## Biaxial strain in the (001) plane as a handle on the volume per atom of NaCrO2 (C2/m)

For NaCrO2 (C2/m), the task is to tune the biaxial strain in the (001) plane until the volume per atom is 10.205 Å³ to within 0.040 Å³. The calculations were done with PBEsol in VASP. We can only run at -3, -1.5, 0, +1.5 and +3 %, which means the closest match among those is the best we can report.

The first run, at 0 %, gives 9.995 Å³. As the value is too low and stretching a crystal usually gives it more volume, the search shifts to +3 %. That run gave 10.413 Å³. A straight line through the last two runs hits the target at about +1.5 %. The nearest setting available is +1.5 %, which gives 10.204 Å³. That's within the tolerance, so the search is done.